This section finds the strain along [010] under uniaxial stress at which the maximum atomic spin moment of MnNi (Amm2) comes to 2.125 μB, within 0.009 μB, using calculations with PBEsol in VASP. Calculations are available only at 0, +1, +2 and +3 %.

A first run at 0 % yields 2.073 μB.

The search began at the end of the range of settings, where the result came out too low. This leaves settings on one side only. With +1 % the calculation gives 2.130 μB.

The result is within the tolerance, and with that the search is complete after two runs.